### Finding a target maximum instantaneous d-shell moment among crystals of two elements

Target: a maximum instantaneous d-shell moment of 1.003 μB, within 0.100 μB, among 10 crystals of two elements. Calculations are PBEsol+DMFT in w2dynamics 1.1.5 on the bands of Quantum ESPRESSO 7.5, one candidate per run. Geometries: relaxed earlier with r2SCAN, then kept fixed for these calculations. The calculations assume a paramagnet at 600 K.

From earlier calculations I already have the maximum lasting d-shell moment of each candidate:

```
candidate   structure  max. lasting moment of a d shell (μB)
Ta3Ru            Cmcm                                   0.05
MnPt3      Cu3Au type                                   3.96
Pd4W             I4/m                                   0.02
FePt3      Cu3Au type                                   2.92
NbPt2          I4/mmm                                   0.11
Al2Ni        I4_1/amd                                   0.04
Nb2Ru          I4/mmm                                   0.13
MnCu3      Cu3Au type                                   3.64
TaPd2          I4/mmm                                   0.01
VO2              Pbca                                   0.93
```

Earlier results for crystals of two elements show that those with a larger maximum lasting d-shell moment mostly have a larger maximum instantaneous d-shell moment. I use this to choose the next candidate.

Candidate 1 is TaPd2. Result: 0.814 μB. That falls short, so I went to a larger maximum lasting d-shell moment with Nb2Ru (0.13 μB): 1.728 μB. Above target. Next candidate: Pd4W, maximum lasting d-shell moment 0.02 μB, which is smaller. It gives 0.770 μB. That is too low, so next is a crystal with a larger maximum lasting d-shell moment: Ta3Ru, at 0.05 μB. It gives 1.519 μB. Too high. I moved to Al2Ni, whose maximum lasting d-shell moment is smaller (0.04 μB), and got 0.934 μB. That matches 1.003 μB within tolerance, so I have my crystal.